**Screening crystals that contain hydrogen by volume per atom**

There are 13 candidates, all crystals that contain hydrogen. The goal is a volume per atom of 9.64 Å³, with a tolerance of 0.30 Å³. Calculations use r2SCAN+D4 in the unnamed plane-wave code, one crystal at a time.

The table below gives the known mean atomic mass of each candidate.

| candidate | structure | mean atomic mass (u) |
|---|---|---|
| NaH3SO5 | Cc | 14 |
| H6C14SN2OF2 | P-1 | 11 |
| TeH3C4 | P2_1/c | 22 |
| HC5SIO | P2_1/c | 26 |
| H4C9N2O | C2/m | 10 |
| HC4BrN | P-1 | 20 |
| H9C14NO | P2_1/c | 8 |
| PH20C20S12O4F6 | P-1 | 14 |
| NaH3SeO5 | Cc | 18 |
| Li4HN | I4_1/a | 7 |
| CuHClF | R3m | 30 |
| Na3LiH4 | Pm-3m | 10 |
| H3C4S2NO | P-1 | 13 |

Among crystals that contain hydrogen, a higher mean atomic mass mostly goes with a larger volume per atom. Earlier results show this. The choice of candidate follows it. The search starts with CuHClF. The result is 16.90 Å³. That is too high. The next candidate has a lower mean atomic mass: H9C14NO, at 8 u. It gives 9.26 Å³. The value lies below the target. A candidate with a higher mean atomic mass is needed. H4C9N2O, at 10 u, gives 9.64 Å³. The result matches 9.64 Å³. This crystal is the answer.